Using Quantum ESPRESSO with PBEsol, we searched for the pressure that brought the density of ZnS (R3m) to 4.55 g/cm³, within a tolerance of 0.03 g/cm³. Only the settings 0, 3, 6 and 9 GPa were available for the calculations.

We started at 0 GPa and obtained 4.22 g/cm³. It is known that pressure raises the density. As the current value was too low, 6 GPa was tried next and yielded 4.50 g/cm³. The last step went in the right direction but not far enough, so the next run was made further on, at 9 GPa. It gave 4.63 g/cm³. No available setting met the target. The target of 4.55 g/cm³ lay between the results for 6 GPa and 9 GPa, which are neighbouring settings, but neither result fell within the tolerance. The closest was 6 GPa, with 4.50 g/cm³. Linear interpolation between the two results placed the target at about 7.2 GPa.